Here we search for the strain along a shortest lattice vector under uniaxial stress that gives Bi4Te5Se (single layer) a film height of 7.66 Å, with a tolerance of 0.01 Å, by running PBE calculations in GPAW 26.7.0. Runs are available at -1, 0, +1 and +2 % and at no other settings.

To begin, we try 0 %. The result is 7.64 Å.

That is too low. With one run we cannot yet tell which way to go, so we try +1 % next and get 7.61 Å.

A straight line through the last two runs reaches the target at about −0.7 %. The nearest available setting is −1 %, which gives 7.67 Å.

This is within the tolerance of the target, so the search ends here after three runs.